Which of 12 crystals that contain indium has a volume per atom of 10.481 Å³, within 0.600 Å³? The volume per atom is calculated for one candidate at a time with PET-OMAD-S in UPET.

The mean atomic mass of each candidate is already known and is listed below.

| candidate | structure | mean atomic mass (u) |
|---|---|---|
| ScInSnSe4 | I-4m2 | 84.9 |
| Y3Al2GaIn2N8 | Cm | 45.8 |
| Mg5In | R32 | 39.4 |
| NaInS2 | R-3m | 50.5 |
| YSc2In2N5 | Cmcm | 47.8 |
| Ti2InNi2 | P4_2/mnm | 65.6 |
| In5Bi2AsP2 | Cm | 112.9 |
| Ga2InBN4 | Pm | 40.1 |
| Y2GaInO6 | R3 | 45.8 |
| InAgS2 | Ama2 | 71.7 |
| Ga2InN3 | R3 | 49.4 |
| GaIn3SbP3 | R3m | 78.6 |

Among crystals that contain indium, a higher mean atomic mass has in earlier results mostly gone together with a larger volume per atom. The search makes use of this tendency.

1. The search starts with InAgS2, and the result is 24.003 Å³.
2. Since the value exceeds the target, the next candidate has a lower mean atomic mass. This is Ga2InBN4 (40.1 u), which yields 10.678 Å³.

This is the crystal that was sought, and the search ends here.